Selection of a crystal with a given mean nearest-neighbour distance from crystals of space group Fm-3m

The task is to find, among 14 crystals of space group Fm-3m, one whose mean nearest-neighbour distance equals 2.606 Å within 0.040 Å. Each candidate is calculated in turn with UPET 0.3.1 at the PET-OMat-S level.

The mean atomic mass of each candidate is already known and is listed below.

```
candidate  mean atomic mass (u)
BaSrRu2O6                  52.3
Mg2CdH6                    18.6
Sr2CuWS6                   61.5
Cs2SnCl6                   66.4
Cs2ZrI6                   124.3
Sr2ZrFeO6                  41.8
CsTlF3                     78.9
K3ErI6                    104.6
Sr2FeOsO6                  51.7
Au7Mo                     184.3
K2PtCl6                    54.0
NiCu7                      62.9
CrFe3                      54.9
KBaTi2O6                   36.8
```

The choice is guided by earlier results for crystals of space group Fm-3m, in which the mean nearest-neighbour distance is mostly larger where the mean atomic mass is higher.

A first calculation is made for K3ErI6, giving 3.329 Å.

Too high a value calls for a lower mean atomic mass, and Mg2CdH6, with 18.6 u, is calculated next, yielding 2.067 Å.

A straight line through the last two results puts the target at a mean atomic mass of about 55.3 u. Of the candidates left, CrFe3 comes nearest, at 54.9 u. It gives 2.450 Å.

A straight line through the last two results puts the target at a mean atomic mass of about 69.7 u. Of the remaining candidates, Cs2SnCl6 comes nearest (66.4 u) and gives 2.773 Å.

By a straight line through the last two points, the target lies near a mean atomic mass of 60.5 u. Sr2CuWS6, with 61.5 u, comes closest and gives 2.579 Å.

The target, 2.606 Å, is met by this crystal, which is therefore the one sought.